To determine which of 15 crystals that contain sodium has a mean nearest-neighbour distance of 2.15 Å (tolerance 0.06 Å), successive r2SCAN calculations were performed in VASP, one candidate at a time.

For each candidate the mean atomic mass is already available, and the values are listed below.

\begin{tabular}{lr}
\hline
candidate & mean atomic mass (u) \\
\hline
BaNaHfBiO6 (P4/nmm) & 64 \\
NaScF4 (R-3m) & 24 \\
Na2SnBi5 (I4/mmm) & 151 \\
NaLuS2 (R-3m) & 66 \\
NaWO2 (R-3m) & 60 \\
NaZn3Al (P6/mmm) & 49 \\
NaLi3I4 (Pm-3m) & 69 \\
NaN3 (C2/m) & 16 \\
K5NaTe3 (P-62m) & 67 \\
NaCuAs (P6\_3/mmc) & 54 \\
Rb3NaH4 (Fmm2) & 35 \\
NaLiY2S4 (C2/m) & 42 \\
Na2PbPBr (Cmmm) & 73 \\
NaMgAlO3 (C2/c) & 20 \\
NaLi2Pb (Heusler) & 61 \\
\hline
\end{tabular}

Earlier data for crystals that contain sodium suggest that the mean atomic mass and the mean nearest-neighbour distance vary together: where the mean atomic mass is higher, the mean nearest-neighbour distance is mostly larger as well. The choice of candidates followed this pattern. We began with NaLi2Pb, for which the mean nearest-neighbour distance was calculated to be 3.02 Å. Since the value was too high, NaN3 was calculated next, its mean atomic mass of 16 u being lower. The result was 1.49 Å. A linear estimate based on the two latest results puts the target near a mean atomic mass of 35 u. The nearest remaining candidate is Rb3NaH4, with 35 u, which yielded 2.59 Å. Fitting a straight line to the last two results suggests a mean atomic mass of roughly 27 u. NaScF4, at 24 u, is the closest of the candidates left and gave 2.13 Å. This crystal thus satisfies the target of 2.15 Å and concludes the search.